## Finding the share of Se replaced by I that gives ZrTiSnSe6 (sheet) a chosen density of states near the Fermi level

Our target is a density of states near the Fermi level of 0.108 states/eV per atom for ZrTiSnSe6 (sheet), with a tolerance of 0.007 states/eV per atom. The setting we vary is the share of Se replaced by I, and each run uses r2SCAN in the unnamed plane-wave code. All structures were first relaxed with PBEsol and then used as they were. Calculations are available only at the following settings: 0, 5.56, 8.33 and 16.67 %.

Our first setting is 16.67 %. The result is 0.248 states/eV per atom.

The first run used the setting at one end of the available range, and its result was too high. That leaves only the settings on one side, so the workflow moves on to 8.33 %, which gives 0.199 states/eV per atom.

That step helped but did not reach the target. A run further on, at 5.56 %, gives 0.172 states/eV per atom.

We moved in the right direction but are not there yet. Going further, to 0 %, gives 0.104 states/eV per atom.

The result is within the tolerance, which ends the search.